Which of the crystals of space group R-3m has the wanted bulk modulus

We seek, among 8 crystals of space group R-3m, a crystal whose bulk modulus is 211 GPa, to within 7 GPa. Candidates are calculated one after another with PBEsol in the unnamed code. The following table gives the mean nearest-neighbour distance of the candidates. The values come from earlier calculations.

```
candidate	mean nearest-neighbour distance (Å)
Hf2GaC	2.41
Sc4InN5	2.24
Sc4GaN5	2.20
Ca6As3P	2.89
Sc4AlN5	2.19
K4BrCl3	3.15
InCd2N	2.52
Sc2AsO	2.40
```

Among crystals of space group R-3m, a larger mean nearest-neighbour distance has in earlier results mostly gone together with a lower bulk modulus. The search draws on this tendency.

1. The first candidate is K4BrCl3. Its bulk modulus comes out as 18 GPa.
2. The next candidate, Sc2AsO, has a smaller mean nearest-neighbour distance of 2.40 Å, since the last result was too low. It gives 123 GPa.
3. Too low a result points to a crystal with a smaller mean nearest-neighbour distance. The choice is Sc4AlN5, with 2.19 Å. It yields 220 GPa.
4. The last two results define a straight line. It reaches the target at a mean nearest-neighbour distance of roughly 2.21 Å, so Sc4GaN5, at 2.20 Å, is next. Its value is 215 GPa.

This lies within the tolerance. This crystal is the one that was sought.